Among 10 crystals of space group P-4m2 that contain sulfur, a crystal with a Debye temperature of 266.5 K ± 5.0 K is sought. Candidates are calculated one by one with PET-MAD-S 1.6 in UPET 0.3.1.

Table: volume per atom of the candidates, from earlier calculations.

```
candidate  volume per atom (Å³)
Hg2SeS                     27.9
MgHgS2                     24.3
Hg4Te3S                    33.0
Mg4Te3S                    30.6
BeHgS2                     19.5
CdZnS2                     22.3
Zn6Te5S                    26.9
Cd6Te5S                    33.4
Hg6Te5S                    33.8
CuInS2                     21.2
```

Among crystals of space group P-4m2 that contain sulfur, a larger volume per atom mostly goes with a lower Debye temperature, according to earlier results. The choice of the next candidate follows this trend.

BeHgS2 is taken first. Result: 293.9 K. The result is too high. CdZnS2, with a larger volume per atom of 22.3 Å³, follows and gives 267.6 K. This meets the target within the tolerance, and the search among the crystals ends here.